## Thickness of a film with (100) faces and the band gap of Na2BiSbO4 (C2)

We seek the thickness of a film with (100) faces at which Na2BiSbO4 (C2) has a band gap of 1.57 eV, within 0.03 eV. The answer comes from PBE+D3 calculations in CP2K 2026.2. These calculations start from structures relaxed beforehand with PBE. Only the settings 5.9, 8.8, 11.8 and 14.7 Å are available for runs.

First, a run at 8.8 Å. It gives 1.79 eV. This is too high. One run does not show which way to go. So a second run is made at 11.8 Å. It gives 1.57 eV. The value falls within the tolerance. The search took two runs in all.